We want the shear strain between [100] and [010] that brings the mean nearest-neighbour distance of K2BrCl (C2/m) to 3.1159 Å. A deviation of up to 0.0040 Å is accepted. The runs use PBEsol, in VASP. We can only run the calculations at 0, +2.25, +4.5 and +6.75 %.

A first calculation at 0 % gives 3.1709 Å. Starting at an extreme setting gave a value that was too high. Only one direction is now open. The next run uses +2.25 % and returns 3.1463 Å.

Fit a straight line to the last two points. It meets the target at about +5.0 %. So the next run is at +4.5 %, the nearest setting, and gives 3.1150 Å. This is within the tolerance, so the search ends.